Aim: find which of 9 crystals of space group Cmmm that contain oxygen has a band gap of 3.10 eV, within 0.10 eV. The band gap is calculated with r2SCAN in the unnamed plane-wave code, one candidate at a time. Earlier calculations give the formation energy of each candidate. The table lists them.

| candidate | formation energy (eV/atom) |
|---|---|
| SrCu2O3 | -1.508 |
| BaSrZr2O6 | -3.577 |
| Ti2SnPb3O9 | -2.197 |
| Zr4C3O | -1.577 |
| ScTaO4 | -3.435 |
| RuWO4 | -1.686 |
| WMoO6 | -2.111 |
| TaInO4 | -2.579 |
| Bi4TeSeO4 | -0.991 |

Earlier data on crystals of space group Cmmm that contain oxygen: formation energy and band gap mostly move in opposite directions. So a higher formation energy points to a smaller band gap. This guides the selection.

1. Run 1 is for SrCu2O3. It gives 0.00 eV.
2. Too low. So the next candidate has a lower formation energy. This is ScTaO4, at -3.435 eV/atom. Result: 3.11 eV.

The result is within the tolerance. This crystal is the answer. The search took two runs.